The goal is a density of 7.73 g/cm³ for TaSiC2 (P6_3mc), within 0.01 g/cm³. We vary the strain along [1-100] under uniaxial stress and calculate with PBE in Quantum ESPRESSO 7.5. Calculations are available only at 0, +1.5, +3 and +4.5 %.

Run one uses +3 % and gives 7.66 g/cm³. The value so far is too low. Since stretching a crystal usually lowers its density, the next run uses +1.5 %. It gives 7.73 g/cm³. The tolerance is met, and the search ends here.